### Screening crystals of four elements for a target Fermi velocity

Which of 12 crystals of four elements has a Fermi velocity of 4.2 ×10⁵ m/s, give or take 0.2 ×10⁵ m/s? To answer this, we calculate the Fermi velocity of one candidate after another, using AM05 in VASP. The crystal structures used here had been relaxed beforehand with PBE.

To guide the choice, the table below lists the mean atomic mass of each candidate, which is already known.

```json
[
  {"candidate": "ZnRhIrGe", "structure": "F-43m", "mean atomic mass (u)": 108},
  {"candidate": "GePbBiP", "structure": "R3m", "mean atomic mass (u)": 130},
  {"candidate": "NbMoCN", "structure": "P3m1", "mean atomic mass (u)": 54},
  {"candidate": "TiCdNiCu", "structure": "P4mm", "mean atomic mass (u)": 71},
  {"candidate": "LiTiNiCu", "structure": "P4mm", "mean atomic mass (u)": 44},
  {"candidate": "TaNbCN", "structure": "P3m1", "mean atomic mass (u)": 75},
  {"candidate": "TiNbCN", "structure": "P3m1", "mean atomic mass (u)": 42},
  {"candidate": "HfPdWSi", "structure": "Pmmm", "mean atomic mass (u)": 124},
  {"candidate": "NbVCN", "structure": "P3m1", "mean atomic mass (u)": 42},
  {"candidate": "SnPbBiP", "structure": "R3m", "mean atomic mass (u)": 141},
  {"candidate": "TiZnNiCu", "structure": "P4mm", "mean atomic mass (u)": 59},
  {"candidate": "TiGaNiCu", "structure": "P4mm", "mean atomic mass (u)": 60}
]
```

Earlier results for crystals of four elements show that those with a higher mean atomic mass mostly have a higher Fermi velocity, and we use this to guide the choice of candidates. The calculation for NbMoCN, our first candidate, yields 3.5 ×10⁵ m/s. Since we are below the target, the next candidate should have a higher mean atomic mass. We choose TiCdNiCu, whose mean atomic mass is 71 u, and get 4.1 ×10⁵ m/s. This is close enough: TiCdNiCu gives 4.1 ×10⁵ m/s, which meets the target of 4.2 ×10⁵ m/s. In all, we needed two runs.